A screen of crystals of space group I-4 by minimum direct gap

Which of 10 crystals of space group I-4 has a minimum direct gap of 3.5 eV, within 0.1 eV? This is answered by calculating the minimum direct gap of one candidate at a time, with PBEsol in Quantum ESPRESSO. Listed below is the volume per atom for each candidate, known from calculations carried out earlier.

| candidate | volume per atom (Å³) |
|---|---|
| BeTeO4 | 14.843 |
| GaInCu2Te4 | 28.205 |
| HfSiGe2O8 | 9.525 |
| GaCu2BS4 | 15.898 |
| Ga2CdTe4 | 31.181 |
| Zr2HfTiO8 | 10.856 |
| Ga2CdSe4 | 25.134 |
| Ga2CdS4 | 22.088 |
| Y2AlGaN4 | 12.766 |
| SiGeSn2O8 | 10.085 |

Among crystals of space group I-4, earlier results suggest that the minimum direct gap mostly falls as the volume per atom rises. The search uses this to choose the next candidate.

The first candidate is Ga2CdTe4, and its minimum direct gap comes out as 1.1 eV. Too low, so the next choice is Zr2HfTiO8, whose volume per atom is smaller (10.856 Å³). The result is 3.5 eV. This crystal meets the target of 3.5 eV, which ends the search.